GeSn3C2 (P3m1): reaching a target density by varying the pressure

At which pressure does the density of GeSn3C2 (P3m1) reach 6.09 g/cm³, within 0.04 g/cm³? We answer this with calculations using rVV10 in the unnamed plane-wave code. Only a fixed set of settings is available. These are 0, 2, 4 and 6 GPa.

The first run is at 0 GPa. It gives 6.02 g/cm³. So far the result is too low. Since pressure raises the density, we move to 2 GPa. The result is 6.22 g/cm³. The settings 0 GPa and 2 GPa are neighbours. The target of 6.09 g/cm³ lies between their results. Neither result is within the tolerance. The closer one is 0 GPa, with 6.02 g/cm³. A straight line between the two results reaches 6.09 g/cm³ at about 0.7 GPa.